Calculations with PBE+D3(BJ) in CP2K 2026.2 are used to find the biaxial strain in the (0001) plane at which the minimum direct gap of SiC (P3m1) comes to 2.309 eV, within 0.020 eV. The choice of setting is confined to -1.5, -0.75, 0, +0.75 and +1.5 %, as runs cannot be performed anywhere else.

A first run was made at +0.75 %, giving 2.578 eV. This value is too high, and from a single run the direction of the correction cannot be told, so a second run was made at +1.5 %. It gave 2.644 eV. A linear estimate from the last two runs places the target near -2.31 %. The closest available setting is -1.5 %, where 2.319 eV was obtained. The tolerance is met, so the search is ended here.